Search among crystals that contain sulfur for a given effective electron mass

We search 11 crystals that contain sulfur for an effective electron mass of 0.161 mₑ, within 0.010 mₑ. One candidate is calculated at a time, with r2SCAN in the unnamed plane-wave code. Below is the band gap for each candidate. These values come from earlier calculations.

| candidate | band gap (eV) |
|---|---|
| Na2Al2SeS3 (C2) | 4.024 |
| Zn5TeSeS3 (R3m) | 0.751 |
| Ca3Zn2CdSe3S3 (P31m) | 2.049 |
| LuAgSeS (I4_1md) | 1.261 |
| Be3CdSeS3 (R3m) | 1.374 |
| GeS2 (I-42d) | 2.966 |
| Zn2SeS (R3m) | 2.059 |
| Bi4S3O3 (P2/m) | 0.785 |
| Ag3TeC3S2N3 (Cm) | 2.468 |
| ZnCd8Hg3Se10S2 (P1) | 0.669 |
| HfPbSO2 (P4/mmm) | 1.792 |

Among crystals that contain sulfur, a larger band gap mostly goes with a larger effective electron mass. Earlier results show this, and the search uses it.

First we calculate Ca3Zn2CdSe3S3. The effective electron mass is 0.183 mₑ. This is too high. So a crystal with a smaller band gap is next: HfPbSO2, with 1.792 eV. It gives 0.190 mₑ. Against the rule of thumb, HfPbSO2 moved away from the target. Other factors than band gap matter too. We go on. A crystal with a smaller band gap is needed because the last value is too high. The choice falls on LuAgSeS (band gap 1.261 eV), which gives 0.240 mₑ. LuAgSeS goes the wrong way. The band gap alone does not decide the result. We continue. As the value exceeded the target, the next candidate was Zn5TeSeS3, whose band gap was smaller at 0.751 eV. The result was 0.164 mₑ. This is the one that was looked for. The search stops after four runs.